## Picking out one of the crystals of four elements by its formation energy

We're looking among 10 crystals of four elements for one with a formation energy of -0.297 eV/atom, give or take 0.070 eV/atom. Each candidate is calculated with PBEsol in SIESTA, one after the other. We can start from what earlier calculations tell us, namely the volume per atom of each candidate:

```
candidate            volume per atom (Å³)
FeCuP2O7 (C2)                        10.7
Ca3Hf3Si2C2 (P-4m2)                  19.0
VInPb2O6 (P4/mmm)                    13.1
Mg2SiGeO6 (Cm)                       10.6
Ta5NbS4O4 (Pm)                       16.3
GaIn3As2N2 (Fmm2)                    20.3
Cd4SnTeSe4 (R3m)                     24.1
ZrTiSiGe (Pm)                        16.6
Si3Ge3SnC (Cm)                       19.6
BaNa2NCl (P4/mmm)                    23.8
```

So for crystals of four elements, the earlier results suggest a rule: when the volume per atom is larger, the formation energy is mostly higher too. We use that to pick candidates. So we try VInPb2O6 first, and the formation energy is -1.641 eV/atom. We're under the target, so the next candidate should have a larger volume per atom. GaIn3As2N2 has 20.3 Å³, and it comes out at -0.044 eV/atom. If we draw a straight line through the last two points, the target sits at a volume per atom near 19.2 Å³. The closest remaining candidate is Ca3Hf3Si2C2, at 19.0 Å³, which gives -0.269 eV/atom. Since the result is within the tolerance of the target value, this is the crystal we wanted.